For Si3N4 (P6_3/m), we ask which biaxial strain in the (10-10) plane gives a volume per atom of 10.43 Å³, with a tolerance of 0.03 Å³, and answer it with PBE runs in SIESTA 5.4.2. Runs can be performed at -2, -1, 0, +1 and +2 %, but not at any intermediate setting.

At -1 %, the first result is 10.57 Å³.

The value we have is too high, and stretching a crystal usually gives it more volume. This places the next run at -2 %, which returns 10.43 Å³. That result meets the target of 10.43 Å³ within the tolerance, and we stop after two runs.